Which of these 10 crystals of three elements has an effective hole mass of 1.455 mₑ, within 0.100 mₑ? The effective hole mass is calculated with LDA in SIESTA, one candidate at a time. The crystal structures were relaxed with r2SCAN before these calculations.

For each candidate, the minimum direct gap is known from earlier calculations:

```
candidate         minimum direct gap (eV)
Ge8Te5Se3 (Cm)                      0.475
TaCu3Se4 (I-42m)                    0.613
Ga5InN6 (P3m1)                      0.804
Cd2HgF6 (P-3m1)                     1.886
Si3GeO8 (Pmmm)                      3.818
Mg3Zn5S8 (Pm)                       2.420
Sn2Bi2O7 (Fd-3m)                    2.897
MgAl2O4 (spinel)                    5.391
B2PN (Pmn2_1)                       0.847
Al2In3P5 (R3m)                      1.140
```

Earlier results for crystals of three elements show that those with a larger minimum direct gap mostly have a larger effective hole mass, which helps guide the choice.

First up is Al2In3P5, with a result of 0.225 mₑ.

That is below the target. Next comes Mg3Zn5S8, with a larger minimum direct gap of 2.420 eV, and it gives 0.473 mₑ.

Too low. Moving to a larger minimum direct gap, the next choice is Si3GeO8 (3.818 eV), which yields 1.253 mₑ.

The value falls short, so the search turns to MgAl2O4, whose minimum direct gap is larger at 5.391 eV. Its result is 2.442 mₑ.

Here the search comes to an end. Going by the rule that guided it and the results in hand, the crystal being sought would have a minimum direct gap between 3.818 eV and 5.391 eV. None of the candidates still untried falls there. For reference, the closest result was 1.253 mₑ, obtained for Si3GeO8.